This search covers 12 crystals that contain phosphorus. The target is an estimated Vickers hardness of 5.5 GPa, within 0.2 GPa. MACE-MPA-0 calculations in MACE are run for one candidate at a time.

Earlier calculations give the bulk modulus for every candidate. The following table lists them.

\begin{tabular}{lrr}
\hline
candidate & structure & bulk modulus (GPa) \\
\hline
Al3B2As3P2 & R3m & 80 \\
Al3PN2 & P3m1 & 141 \\
Al2B2SbP3 & Fmm2 & 87 \\
GaIn2P3 & P3m1 & 69 \\
Ga4As3P & P-43m & 71 \\
Ga2In2SbP3 & Cmm2 & 62 \\
B4SbAsP2 & Cm & 152 \\
Al2PN & Pmn2\_1 & 115 \\
In4SbAsP2 & I-42m & 54 \\
AlIn5As2P4 & P3m1 & 63 \\
AlIn5P6 & Cm & 73 \\
Al5P4N & R3m & 101 \\
\hline
\end{tabular}

The choice of candidates follows a trend seen in earlier results for crystals that contain phosphorus. In these, a higher bulk modulus usually comes with a higher estimated Vickers hardness.

First, AlIn5P6 is calculated. The result is 4.7 GPa. Too low, so we move to a higher bulk modulus. The candidate is Al3B2As3P2, at 80 GPa. The calculation yields 5.5 GPa. The tolerance is met by this crystal. The search took two runs in total.